In this example we ask which of 10 crystals that contain gallium has an effective hole mass of 0.207 mₑ, within 0.020 mₑ. The effective hole mass is calculated for one candidate at a time, using r2SCAN in GPAW 26.7.0. We start from earlier calculations, which provide the band gap of each candidate. The following table summarizes them.

| candidate | band gap (eV) |
|---|---|
| AlGa2In2SbAs4 (Cm) | 0.648 |
| Al2Ga2AsP3 (Pm) | 1.562 |
| Ga2BP3 (P3m1) | 1.083 |
| GaN (zinc blende) | 2.140 |
| Al5Ga2In3As10 (Pm) | 1.052 |
| GaAlN2 (P3m1) | 3.386 |
| Ga2SnTe (I-42d) | 0.348 |
| LiGaNiCl6 (P-31c) | 1.869 |
| Al4GaInAs6 (C222) | 1.735 |
| Al2GaBN4 (Pmm2) | 3.413 |

To choose among the candidates, we can draw on earlier results for crystals that contain gallium. In these, crystals with a larger band gap mostly have a larger effective hole mass.

1. To begin with, we calculate Ga2BP3 and find an effective hole mass of 0.243 mₑ.
2. We are above the target, so we look for a smaller band gap. The choice falls on Al5Ga2In3As10, with 1.052 eV, which gives 0.194 mₑ.

Since the value lies within the tolerance, this is the crystal we set out to find. In total the search required two runs.